## Matching a wanted Young's modulus within crystals of space group Amm2

This search goes through 11 crystals of space group Amm2 looking for a Young's modulus of 20.2 GPa, within 4.0 GPa. We run SevenNet-0 in SevenNet on one candidate at a time.

We already have the volume per atom for all candidates from earlier work, as follows.

```
candidate    volume per atom (Å³)
Sr5CaGeSnO2                 26.27
Zr3TiSe8                    30.48
MnFe2Co2Ni7                 11.05
BaSrPb2HF7                  18.11
K2CuAuO4                    19.36
Ti4Ga2FeCo5                 12.99
La2BC3                      17.50
CoIr3Ru2                    13.86
Hf2VRu3Si3                  15.08
CaZr2PbO6                   14.53
Si15C                       18.94
```

We lean on earlier results for crystals of space group Amm2, in which a larger volume per atom mostly goes together with a lower Young's modulus.

1. First up is BaSrPb2HF7, with a Young's modulus of 56.0 GPa.
2. Too high. Going to a larger volume per atom, we tried K2CuAuO4 (19.36 Å³) and got 41.8 GPa.
3. That is too high, so we moved to a crystal with a larger volume per atom: Sr5CaGeSnO2, at 26.27 Å³. It gives 57.6 GPa.
4. The rule of thumb did not hold for Sr5CaGeSnO2, whose result is further from the target. Other factors besides the volume per atom play a part, so we keep going. To bring the value down to the target, we chose a crystal with a larger volume per atom, namely Zr3TiSe8 at 30.48 Å³. The result is 22.4 GPa.

That matches the target of 20.2 GPa, so this crystal is our answer and the search is done.